## The Fermi velocity of CoPtO2 (R-3m) as a function of strain along [0001] under uniaxial stress, and where it meets the target

To see at which strain along [0001] under uniaxial stress CoPtO2 (R-3m) attains a Fermi velocity of 4.75 ×10⁵ m/s, within 0.10 ×10⁵ m/s, we run a sequence of calculations with AM05 in SIESTA. We should keep in mind that runs can only be made at the following settings: -1.5, 0, +1.5 and +3 %.

We begin at 0 % and obtain 5.43 ×10⁵ m/s.

The result lies above the target, and one run alone does not tell us the direction. At +1.5 % we get 4.81 ×10⁵ m/s.

The result is close enough to the target of 4.75 ×10⁵ m/s, and no further runs are needed.